We determine at what strain along [111] under uniaxial stress the volume per atom of ZnGa2O4 (spinel) comes to 10.926 Å³ within a tolerance of 0.008 Å³. The calculations are carried out with MACE-MPA-0 in MACE. The setup permits computations at 0, +1, +2 and +3 %, and no further settings are included in the series.

At +3 %, the starting point of the search, the result is 10.981 Å³. As the current result is too high and stretching a crystal usually gives it more volume, the search continues on the side this indicates, with +2 %. That run gives 10.924 Å³. The target of 10.926 Å³ is thus met within the tolerance, which concludes the search.